We search 9 crystals that contain silicon for one with an effective hole mass of 0.291 mₑ to within 0.050 mₑ, running TM calculations in VASP 6.6.1 one candidate at a time. Earlier work has given us the minimum direct gap for all candidates, shown in the following table.

\begin{tabular}{lrr}
\hline
candidate & structure & minimum direct gap (eV) \\
\hline
Li2SiTe3 & Imm2 & 0.36 \\
InSiCN & P3m1 & 1.58 \\
SrSiAs2 & I-42d & 0.77 \\
Hf2SiSnO8 & Immm & 2.21 \\
SiGe2SnO8 & Immm & 2.11 \\
CaSiAs2 & I-42d & 1.10 \\
TiSi2C3 & P3m1 & 1.24 \\
La2MgSiO6 & R-3 & 3.99 \\
LuSiO & R-3m & 1.02 \\
\hline
\end{tabular}

Earlier results for crystals that contain silicon show that those with a larger minimum direct gap mostly have a larger effective hole mass. We use this to guide the choice. First up is La2MgSiO6. Its effective hole mass is 1.739 mₑ. That is too high, so the next candidate should have a smaller minimum direct gap: CaSiAs2, with 1.10 eV. It gives 0.272 mₑ. With this result within the tolerance, we have found our crystal after two runs in total.